At what share of In replaced by Sc does the lattice parameter a of InN (zinc blende) reach 4.8913 Å, within 0.0090 Å? Calculations with AM05 in SIESTA answer this. The choice of setting is limited to 0, 25, 50, 75 and 100 %.

The first run, at 50 %, gives 4.9358 Å. This is too high. With a single run the direction is unknown, so we test 0 % and get 5.0292 Å. A linear estimate from the last two points gives about 74 %. We run the closest available setting, 75 %, and get 4.8921 Å. The target is 4.8913 Å, and this result lies within the tolerance. We stop here.